A scan over the share of F replaced by Br to reach a wanted mean nearest-neighbour distance for RbF (rock salt)

The question here is at which share of F replaced by Br the mean nearest-neighbour distance of RbF (rock salt) reaches 3.426 Å, within 0.030 Å. We answer it with PBEsol calculations in Quantum ESPRESSO. Runs can be done at 0, 25, 50, 75 and 100 %, but not at any setting in between or beyond.

Our starting point is 0 %, which gives 2.804 Å. Starting at one end of the range gave a value below what we want. From here the search can only go one way, so we try 25 %. The result is 3.054 Å. The direction was right, but the step fell short. Continuing to 50 % gives 3.215 Å. A straight line through the last two runs reaches the target at about 83 %. The nearest available setting is 75 %, which gives 3.331 Å. Drawing a straight line through the last two points puts the target near 95 %, so we run at 100 %, the closest setting available, and get 3.421 Å. That is close enough to the target of 3.426 Å, so the search ends after five runs.

For reference, here are all the runs in the order they were carried out.

\begin{tabular}{lr}
\hline
share replaced (\%) & mean nearest-neighbour distance (Å) \\
\hline
0 & 2.804 \\
25 & 3.054 \\
50 & 3.215 \\
75 & 3.331 \\
100 & 3.421 \\
\hline
\end{tabular}